Objective: an effective electron mass of 0.293 mₑ ± 0.010 mₑ among 11 crystals that contain nitrogen. Method: mBJ in VASP, one candidate per run. Relaxation of the structures had been done separately with PBE. Earlier calculations give the following values of minimum direct gap for the candidates.

| candidate | structure | minimum direct gap (eV) |
|---|---|---|
| Si2PbN4 | I-42d | 1.64 |
| YSc2Al2N5 | C2/m | 2.43 |
| Al2InBN4 | Pm | 2.88 |
| ScAl2GaN4 | Pm | 4.43 |
| YGa2BN4 | Pm | 3.09 |
| AlGa2P2N | P3m1 | 0.68 |
| ZnIn6SiN8 | P3m1 | 0.69 |
| YGaInN3 | I4mm | 1.28 |
| BaTeCNCl | P2_1/m | 3.34 |
| Na2CaIN | P4/mmm | 1.35 |
| Mg4Hf2SiSnN8 | P1 | 3.79 |

The choice of candidates follows a trend seen earlier for crystals that contain nitrogen. Where the minimum direct gap is larger, the effective electron mass is mostly larger as well.

1. Starting with ZnIn6SiN8, the calculated effective electron mass is 0.129 mₑ.
2. The value falls short of the target. Next is YGaInN3, which has a larger minimum direct gap (1.28 eV). Result: 0.131 mₑ.
3. This is too low, so a crystal with a larger minimum direct gap is next: Si2PbN4, with 1.64 eV. It gives 0.295 mₑ.

The value agrees with 0.293 mₑ within tolerance, which identifies this crystal as the one being searched for.